## Adjusting thickness of a film with (11-20) faces to bring MgZnSeS (P3m1) to a target minimum direct gap

Question: at which thickness of a film with (11-20) faces does the minimum direct gap of MgZnSeS (P3m1) reach 4.15 eV, within 0.02 eV? I answer it with PBE0@PBE calculations in GPAW. Structure relaxation was done earlier, with PBE. The settings available to me are 6, 8.1, 10.1 and 12.1 Å, and no others.

At 6 Å the first run gives 4.39 eV. Result of the first run too high, and that run used the extreme setting at its end of the range. So I can only move one way. 8.1 Å gives 4.30 eV.

Still short of the target in the same direction, so next is 10.1 Å. Result: 4.15 eV. This is close enough to 4.15 eV, and the search ends.